For MgIn (P4/mmm), the biaxial strain in the (110) plane is sought at which the in-plane stress equals -2.00 GPa within a tolerance of 0.20 GPa. The calculations are done with AM05 in SIESTA 5.4.2. Only the settings -2, -1, +1 and +2 % are available for the runs.

A first run is made at -1 %. It gives -1.01 GPa. The result so far is too high, and since more stretching needs more tensile stress, the setting -2 % is the appropriate next step. It gives -2.03 GPa. This is within the tolerance, and the search ends here.